The aim is to identify, among 14 crystals of space group R-3m, a crystal whose mean nearest-neighbour distance is 2.8581 Å to within 0.0300 Å. Candidates are calculated one after another with PET-OMat-S using UPET 0.3.1.

The following table gives the known mean atomic mass for all candidates.

| candidate | mean atomic mass (u) |
|---|---|
| Ti2NiRuSi2 | 51.94 |
| Mg3ZnTe4 | 81.09 |
| YCo3 | 66.43 |
| NbVC2 | 41.97 |
| PrCd3 | 119.53 |
| MgSnSe2 | 75.24 |
| CdFe2Co4Si | 60.99 |
| AlCd | 69.70 |
| ZrMoC2 | 52.80 |
| K4MnPtF12 | 35.24 |
| Ta7Ni6 | 124.52 |
| HgPb3S4 | 118.80 |
| Zr4HfN5 | 61.34 |
| AgSbS2 | 73.44 |

The choice of candidate is guided by earlier results for crystals of space group R-3m: where the mean atomic mass is higher, the mean nearest-neighbour distance is mostly larger as well.

1. Ti2NiRuSi2 is taken first. Its mean nearest-neighbour distance comes out as 2.4396 Å.
2. Since the result is below target, MgSnSe2 is chosen for its higher mean atomic mass of 75.24 u. It gives 2.8570 Å.

The result is close enough to 2.8581 Å, so this is the crystal that was looked for. The search took two runs.